For ZrSi4GeN8 (Pm), we look for the strain along [001] under uniaxial stress that brings the volume per atom to 11.85 Å³, allowing a tolerance of 0.01 Å³. Each run is a PET-OMat-S+D3(BJ) calculation in UPET 0.3.1. For this question, results are available only for 0, +1, +2 and +3 %.

We start with 0 % and obtain 11.80 Å³. The result is too low. Physics helps with the next choice here: stretching a crystal usually gives it more volume. Following this, we move to +1 %, which gives 11.86 Å³. This is within the tolerance, so the search ends here. If we interpolate between the runs, the value 11.85 Å³ itself lies at about +0.83 %.